Target: an effective electron mass of 0.437 mₑ for SiS2 (I-42d), within 0.006 mₑ. I vary the pressure and calculate with r2SCAN, using the unnamed plane-wave code. Runs are possible at 0, 1.5, 3 and 6 GPa only.

First run, at 6 GPa: 0.399 mₑ. I started at one end of the available settings and the value was too low. Every remaining setting lies on one side. With 3 GPa the value is 0.441 mₑ. 3 GPa meets the target with 0.441 mₑ. I needed two runs. Interpolating between runs, I expect exactly 0.437 mₑ at about 3.29 GPa.